# Selecting from crystals that contain gallium by band gap

We look among 10 crystals that contain gallium for one with a band gap of 0.78 eV, within 0.03 eV. The candidates are calculated one after the other with LDA, using FLEUR. All structures had first been relaxed with PBE+D3(BJ), and the calculations were then done on them. For each candidate we already know the mean atomic mass, as listed below.

```
candidate     structure  mean atomic mass (u)
GaInTe2           P-3m1                109.94
Ga3InTeSe3         P3m1                 86.06
GaInS2            P-3m1                 62.17
GaInSe2             R3m                 85.62
GaCuBr4            C2/m                 75.48
GaTe           P6_3/mmc                 98.66
GaInSe2           P-3m1                 85.62
GaSbTe3             R3m                114.86
Ga5Te3S2         I4/mmm                 79.55
GaN         zinc blende                 41.87
```

Earlier results for crystals that contain gallium show that those with a higher mean atomic mass mostly have a smaller band gap. This guides the choice of the next candidate.

For the first candidate, Ga3InTeSe3, the band gap comes out at 0.00 eV.

That is too low, so the next candidate is a crystal with a lower mean atomic mass: GaInS2, whose mean atomic mass is 62.17 u. It gives 0.77 eV.

This crystal is therefore the one we were looking for, and no further candidates need checking.